## Finding the share of Pb replaced by Cd that gives CsPbF3 (cubic perovskite) a target mean nearest-neighbour distance

The target is a mean nearest-neighbour distance of 2.612 Å for CsPbF3 (cubic perovskite), within 0.010 Å. We calculate with PET-MAD-S 1.6+D3(BJ) in UPET 0.3.1 to locate the share of Pb replaced by Cd that gives it. Runs are available at 0, 33.3, 66.7 and 100 % and at no other setting.

At 33.3 %, the first calculation yields 2.494 Å. Since the value falls short of the target and one run gives no direction, we add a run at 100 %. It returns 2.413 Å. The last change takes the value away from the target, so we calculate at 0 %, on the other side, and get 2.606 Å. The value is close enough to the target, so the search concludes after three runs.